# Search over pressure for a prescribed lattice parameter a of Cs2Ge2I3Br3 (Pmmm)

This section describes a search for the pressure at which the calculated lattice parameter a of Cs2Ge2I3Br3 (Pmmm) equals 5.54 Å within 0.01 Å. All runs used PBE as implemented in GPAW. Runs are available at 0, 0.5, 1 and 1.5 GPa and at no other settings.

Starting at 0 GPa, we obtain 5.61 Å.

Because pressure usually shortens the lattice parameters, a result that is too high points towards 1 GPa. The calculation at that setting gives 5.54 Å. As this falls within the tolerance, the search stops, having taken two runs in total.